Selecting one of the bismuth-doped crystals by its maximum gap near the Fermi level

The aim was to find, among 13 bismuth-doped crystals, a crystal whose maximum gap near the Fermi level is 1.23 eV to within 0.08 eV. Each candidate was calculated separately using r2SCAN+D3(BJ) in the unnamed code. For each candidate, the distance to the site's neighbours from earlier calculations is as follows.

```
candidate     crystal structure                      defect  mean distance to neighbours (Å)
Mg2Cd3Te3Se2                 Cm  Bi-doped, cell of 30 atoms                            2.834
Mg2SiGeN4                  P2_1  Bi-doped, cell of 32 atoms                            2.443
CuInS2                    I-42d  Bi-doped, cell of 32 atoms                            2.784
MoSeS                    P6_3mc  Bi-doped, cell of 24 atoms                            2.678
Te6Br2O11                  Cmcm  Bi-doped, cell of 38 atoms                            2.194
Zr3TiO8                   P-43m  Bi-doped, cell of 48 atoms                            2.093
GaInTeSe                    R3m  Bi-doped, cell of 28 atoms                            2.688
Ca2Nb2O7                  Fd-3m  Bi-doped, cell of 44 atoms                            2.269
SiS2                     P2_1/c  Bi-doped, cell of 36 atoms                            2.585
InSiTe3                   P-31m  Bi-doped, cell of 30 atoms                            2.653
SiB3                       Imma  Bi-doped, cell of 64 atoms                            2.200
ZrGeTe4                  Cmc2_1  Bi-doped, cell of 36 atoms                            3.020
Si3SnC4                   P-43m  Bi-doped, cell of 64 atoms                            2.151
```

For bismuth-doped crystals, previous results indicate that the distance to the site's neighbours and the maximum gap near the Fermi level tend to move in opposite directions: where the distance to the site's neighbours is larger, the maximum gap near the Fermi level is mostly smaller. This informs the order of candidates. The calculation for Bi-doped InSiTe3, the first candidate, gives 0.23 eV. That is too low, so the next candidate should have a smaller distance to the site's neighbours: Bi-doped Mg2SiGeN4, at 2.443 Å. It gave 1.19 eV. With this result, the crystal sought has been found, after two runs.